The question was which biaxial strain in the (001) plane brings the density of GaSb (zinc blende) to 5.497 g/cm³, give or take 0.010 g/cm³. I answered it with mBEEF runs in VASP. Keep in mind that the settings are limited to -2, -1, 0, +1 and +2 %.

The starting point was 0 %, which gave 5.440 g/cm³.

The value so far is too low. We know that stretching a crystal usually lowers its density. So I tried -2 % next. It gives 5.575 g/cm³.

A linear estimate from the last two runs puts the target near -0.8 %. I used -1 %, the closest setting available. The result was 5.497 g/cm³.

This lies within the tolerance of the target. The search took three runs.